The aim is to find the biaxial strain in the (001) plane at which In6AsP5 (C222) has a density of 4.702 g/cm³, within 0.005 g/cm³. The density is calculated with GFN1-xTB in tblite. Calculations are available only at 0, +1, +2 and +3 %.

The first run, at 0 %, gives 4.738 g/cm³. It is known that stretching a crystal usually lowers its density. With the value so far too high, the search moves to +2 %, which yields 4.672 g/cm³. A straight line through the last two runs reaches the target at about +1.1 %. The nearest available setting is +1 %, which gives 4.704 g/cm³. This meets the target: +1 %, with 4.704 g/cm³.